Using GPAW with PBE+D3(BJ), ionisation energy is calculated candidate by candidate to find which of 12 sheets that contain zirconium reaches 5.43 eV within 0.05 eV. From earlier calculations, the mean nearest-neighbour distance of every candidate is already known and is given in the following table.

```
candidate                 form  mean nearest-neighbour distance (Å)
ZrTe5                 2 layers                               2.8925
ZrSeS             single layer                               2.6167
ZrS2        parallel, S over S                               2.5565
ZrHfS4            single layer                               2.5479
ZrSnS4                2 layers                               2.5542
ZrHfTiSe6         single layer                               2.6031
ZrHf3Se7S             2 layers                               2.6391
ZrHf2Se6              2 layers                               2.6703
ZrHfSe2S2         single layer                               2.5888
ZrSn3S8               2 layers                               2.5672
ZrHfSe3S              2 layers                               2.6077
Zr2TiSe3S3        single layer                               2.5121
```

Guided by earlier results for sheets that contain zirconium, in which a larger mean nearest-neighbour distance mostly accompanies a lower ionisation energy, the search picks candidates accordingly.

1. The calculation for ZrS2 comes first and returns 6.39 eV.
2. Next is ZrHf2Se6, whose mean nearest-neighbour distance of 2.6703 Å is larger. Its result is 5.45 eV.

Matching the target of 5.43 eV, this crystal is the one sought, found after two runs.